Setting the lattice parameter c of TiO2 (I4_1/amd) by share of Ti replaced by Hf

The target is a lattice parameter c of 9.56 Å for TiO2 (I4_1/amd), within 0.05 Å. I varied the share of Ti replaced by Hf and calculated each setting with PBEsol in VASP. The settings available to me are 0, 25, 50, 75 and 100 %, and nothing in between.

At 50 %, the first result is 10.03 Å. This is too high. I needed a second point to see the direction. At 75 % I get 10.28 Å. A linear estimate through the last two runs points to about 3 %. 0 % is the nearest setting available, and it gives 9.56 Å. That is close enough to the target of 9.56 Å, and I stopped there.